Choosing the share of Nb replaced by Ta at which NbP (I4_1md) attains a required density

This section looks for the share of Nb replaced by Ta at which the density of NbP (I4_1md) comes to 11.4 g/cm³ (to within 0.2 g/cm³). The calculations use PET-OMAD-S in UPET 0.3.1. A run may be requested at 0, 25, 50, 75 and 100 %, but not at any other setting.

At 50 %, the starting point, the result is 9.0 g/cm³. The result falls short of the target, but it does not tell us which way to go. A second run at 25 % gives 7.8 g/cm³.

Drawing a straight line through the last two results, we expect the target at about 100 %. The nearest setting we can use is 100 %. It gives 11.4 g/cm³. This is within the tolerance of the target, and the search is complete.